We searched 12 crystals that contain potassium for a crystal whose elastic constant C12 equals 80.85 GPa to within 5.00 GPa, calculating one candidate at a time with SevenNet-0 in SevenNet. For each candidate, the mean nearest-neighbour distance was already available from earlier calculations and is listed here.

| candidate | mean nearest-neighbour distance (Å) |
|---|---|
| KSrNb2O6 (P4/mmm) | 2.199 |
| KNaBi2O6 (R3) | 2.224 |
| K2MgH4 (I4/mmm) | 2.240 |
| K2Li2Ta3NbO12 (R3) | 2.021 |
| KNbS3 (R3m) | 2.514 |
| K2NbVO6 (Fm-3m) | 2.112 |
| K2CdH4 (I4/mmm) | 2.202 |
| KSrTiBiO6 (F-43m) | 2.172 |
| K2PtC2 (P-3m1) | 2.124 |
| KNaNb2O6 (R3) | 2.044 |
| KAuSeO6 (P312) | 1.970 |
| KNa4CuSb2 (R-3m) | 2.979 |

Among crystals that contain potassium, earlier results showed that the elastic constant C12 was mostly lower where the mean nearest-neighbour distance was larger, and candidates were chosen accordingly.

The search began with KNa4CuSb2, which gave 17.96 GPa. As the last result was too low, the search moved to a smaller mean nearest-neighbour distance and took KNbS3 (2.514 Å), giving 38.66 GPa. The next candidate, K2MgH4, was chosen for its smaller mean nearest-neighbour distance of 2.240 Å, because the previous value was too low. It gave 16.74 GPa. The result of K2MgH4 did not follow the expected trend and moved away from the target. This indicated that the mean nearest-neighbour distance did not account for everything, and the search proceeded. The next candidate, KAuSeO6, was chosen for its smaller mean nearest-neighbour distance of 1.970 Å, because the previous value was too low. It gave 89.92 GPa. A straight line through the last two results placed the target at a mean nearest-neighbour distance of about 2.003 Å. Of the remaining candidates, K2Li2Ta3NbO12 came closest (2.021 Å) and gave 78.11 GPa. This crystal was therefore the one sought, and the search ended.